Reaching a set transverse speed of sound in AlGa2In2Sb5 (Cm) by changing the share of Sb replaced by As

For AlGa2In2Sb5 (Cm), which share of Sb replaced by As brings the transverse speed of sound to 2.053 km/s, within 0.010 km/s? We calculate it with MACE-MPA-0, using MACE. The available runs are at 0, 40, 60, 80 and 100 % only.

At 40 % the result is 2.114 km/s. This is above the target, and one run is not enough to know which way to move. At 80 % the result is 2.251 km/s.

The result moved away from the target, so the next run is at 0 %, the other way: 2.056 km/s. This is close enough to 2.053 km/s, within the tolerance. The search ends after three runs.